# Dependence of the density of Ca3SbN (Pm-3m) on pressure

At which pressure does the density of Ca3SbN (Pm-3m) come to 4.19 g/cm³, within 0.01 g/cm³? The question is addressed by calculations with PET-OMAD-S+D3(BJ), carried out in UPET. Because the runs were restricted to 0, 1.5, 3 and 4.5 GPa, intermediate settings are not considered here.

At 0 GPa, the initial calculation yields 4.02 g/cm³.

Given that pressure raises the density, and that the present value is too low, the setting 3 GPa follows. Its result is 4.19 g/cm³.

With this value inside the tolerance, no further runs are needed.